**The substitution energy of point defects in crystals that contain indium and how to select by it**

Consider 10 point defects in crystals that contain indium. Using PET-OMat-S in UPET, we calculate the substitution energy candidate by candidate until one reaches 0.947 eV within 0.050 eV. Earlier calculations give the change in volume per atom of each candidate, as listed in the table below.

```
candidate    crystal structure                      defect  change in volume (%)
InSb               zinc blende  Cd-doped, cell of 32 atoms                −0.377
In2SbAs                    R3m  Sn-doped, cell of 28 atoms                 0.076
Al6InSb7                   R3m  Ga-doped, cell of 56 atoms                −0.740
Al4InSb5                   R3m  Ti-doped, cell of 30 atoms                 0.552
AlInHgSe2S2                 C2  Sb-doped, cell of 35 atoms                 0.577
Al2In3As4P                 R3m  Zn-doped, cell of 30 atoms                −0.120
GaInSb2                    R3m  Zn-doped, cell of 28 atoms                −0.588
Al3InN4                  Pm-3m  Ti-doped, cell of 32 atoms                −2.701
GaIn4As5                   R3m  Se-doped, cell of 40 atoms                 0.761
AlGa2InO6                   R3  Mg-doped, cell of 40 atoms                 1.556
```

Earlier results give a useful hint here. For point defects in crystals that contain indium, a larger change in volume per atom mostly goes together with a higher substitution energy, so we can use the change in volume per atom of each candidate to guide the choice.

1. Beginning with Sn-doped In2SbAs, we find 0.724 eV.
2. That falls short, so we pick a candidate with a larger change in volume per atom, namely Ti-doped Al4InSb5 (0.552 %), which yields 0.957 eV.

The result meets the condition, so this is the crystal sought, found after two runs.